The biaxial strain in the (001) plane at which the maximum atomic spin moment of Mn3GaN (Pm-3m) reaches 1.161 μB, within 0.020 μB, is sought. It is determined by calculations with PBEsol in Quantum ESPRESSO 7.5. Runs are limited to the following settings: -3, -1.5, 0 and +1.5 %.

The search is begun at 0 %, where 1.513 μB is found.

Too high a value is obtained, and with one run alone the direction cannot be judged. A second run at -3 % gives 1.174 μB.

Agreement with the target within the tolerance is reached, and the search is closed, two runs having been made.